### The search for a given Debye temperature among crystals that contain scandium

Among 11 crystals that contain scandium, one with a Debye temperature of 425.3 K within 10.0 K is sought. Candidates are calculated one after the other with SevenNet-0 using SevenNet 0.13.0.

Each candidate is listed below together with its mean atomic mass, which is already known.

```
candidate    structure  mean atomic mass (u)
ScAl3O6             R3                    22
LaScCu2O4         C2/m                    47
Sc2Os2O7         Fd-3m                    53
Sc2GaInO6           P1                    37
Ba2LiScO4       P4/mmm                    49
Sc2AlGaSiO8         Cm                    26
LuScPCl            R3m                    72
LuScNb2O8           P2                    44
LuScAl2O6       P4/mmm                    37
ScFeSb2O6          R3m                    44
Sc5InO9             Cm                    32
```

The choice of candidates draws on earlier results for crystals that contain scandium, which indicate that a higher mean atomic mass mostly goes together with a lower Debye temperature.

The first candidate is LaScCu2O4, with a Debye temperature of 312.8 K.

To raise the result, a candidate with a lower mean atomic mass is selected, namely Sc2GaInO6 (37 u). It yields 431.3 K.

For Sc2GaInO6, the result of 431.3 K meets the target of 425.3 K, so the search concludes after two runs.